At which strain along [100] under uniaxial stress would the volume per atom of Na4SeSO8 (F222) come to 12.96 Å³, within 0.01 Å³? We answered this with r2SCAN runs in the unnamed plane-wave code. Runs were possible only at -3.6, -2.4, -1.2 and 0 %.

The search began at 0 %, with a result of 13.15 Å³.
The value was too high. Since stretching a crystal usually gives it more volume, the next run used -1.2 %, which gave 13.08 Å³.
A linear estimate from the last two runs put the target near -3.3 %, so we ran at -3.6 %, the closest setting available. It gave 12.96 Å³.
This was within the tolerance, and the search ended after three runs.